At which strain along [001] under uniaxial stress does the volume per atom of Hf4CoP (P4/mcc) reach 17.163 Å³, within 0.010 Å³? Calculations with PBEsol in VASP 6.6.1 are used to find out. Results can be obtained at -2.25, -1.5, -0.75 and 0 %, but not at intermediate settings.

At 0 %, the starting point, the result is 17.298 Å³.

So far the result is too high. It is known that stretching a crystal usually gives it more volume. The search therefore moves to -0.75 %, which gives 17.231 Å³.

By a linear estimate from the two most recent runs, the target lies at about -1.51 %. At -1.5 %, the nearest available setting, the result is 17.168 Å³.

The target was 17.163 Å³. This result is within the tolerance, so no further run is needed.